Search over strain along [001] under uniaxial stress for a set band gap of Al4GaAs5 (Cm)

Target: a band gap of 1.56 eV for Al4GaAs5 (Cm), within 0.01 eV. To get there, the strain along [001] under uniaxial stress is changed and each run is calculated in SIESTA 5.4.2 with optB88-vdW. Before these calculations, all structures had been relaxed using r2SCAN. The available settings are -3, -2, -1 and 0 %, and no others can be run.

At 0 % the result is 1.65 eV.

First run used the outermost setting, and the value was too high. That leaves settings on one side only. Next: -1 %, which gives 1.57 eV. This meets the target of 1.56 eV. Search ends.